At which pressure does the lattice parameter a of Sn2Se6C (C222) reach 5.8952 Å, within 0.0400 Å? Calculations with PET-OMAD-S in UPET answer this. Only the values 0, 1.5, 3, 4.5 and 6 GPa can be sampled in the calculations.

The starting point is 0 GPa. It gives 6.4218 Å. The last value was too high. It is known that pressure usually shortens the lattice parameters. This points to 3 GPa as the next setting. The run gave 5.9153 Å. The target is reached at 3 GPa, where the value is 5.9153 Å. This took two runs.